At which share of Sn replaced by Si does the volume per atom of MgSnN2 (P3m1) reach 11.1 Å³, within 0.2 Å³? PBE calculations in GPAW 26.7.0 answer this. Calculations are available only at the following settings: 0, 33.3, 66.7 and 100 %.

The search begins at 0 %, with a result of 14.4 Å³.

A value that is too high at an extreme setting leaves one direction open. The search moves to 66.7 %, which gives 12.0 Å³.

A linear estimate from the last two runs points to about 92 %. The closest setting available is 100 %, which gives 11.1 Å³.

The value falls inside the tolerance around the target, 11.1 Å³, and the search ends.